The task: find the biaxial strain in the (110) plane at which RhRu3 (Cu3Au type) has a density of states near the Fermi level of 1.099 states/eV per atom, within 0.008 states/eV per atom. We calculate with PBE in CP2K 2026.2. We treat the settings as a discrete list: 0, +1, +2 and +3 %. A run at any value outside this list is not possible.

At 0 %, our first run yields 1.013 states/eV per atom.

Our first choice is the setting at one end of the range, and the result is too low. Only one side is left to search. We continue with +1 %, which gives 1.042 states/eV per atom.

A straight line through the last two runs reaches the target at about +3.0 %. The nearest available setting is +3 %, which gives 1.117 states/eV per atom.

The results at +1 % and +3 % enclose the target. A run at +2 %, between them, gives 1.077 states/eV per atom.

No available setting meets the tolerance. The target of 1.099 states/eV per atom falls between +2 % and +3 %, of which +3 % comes closer with 1.117 states/eV per atom. Interpolating linearly between them, we expect the target at roughly +2.5 %.